Using PET-OMAD-S in UPET, I searched for the share of Br replaced by Cl at which CuBr (zinc blende) has a mean nearest-neighbour distance of 2.318 Å, within 0.006 Å. Keep in mind that calculations could only be done for 0, 25, 50, 75 and 100 %.

First try: 0 %, which gives 2.419 Å. With the first run at the end of the range already too high, the search could only move one way. Running 25 % gave 2.339 Å. That moved the right way but not far enough, so the next run is at 75 %, further on. It gives 2.305 Å. Based on a straight line through the previous two runs, about 56 % should do it. Running at 50 %, the nearest option, gives 2.322 Å. That matches 2.318 Å within tolerance, so the search is done.

All runs in one place, in the order they were done:

```
share replaced (%)  mean nearest-neighbour distance (Å)
0                                                 2.419
25                                                2.339
75                                                2.305
50                                                2.322
```